The task is to find the share of Cl replaced by H at which LiCl (rock salt) has a Young's modulus of 67 GPa, to within 1 GPa. The calculations use PET-OMAD-S in UPET. For this question, results exist at 0, 25, 75 and 100 % only.

The first run, at 0 %, gives 57 GPa.

Run one used an extreme setting and fell short of the target. With only one direction left to try, 75 % came next and gave 67 GPa. Since this lies within the tolerance, the search is finished.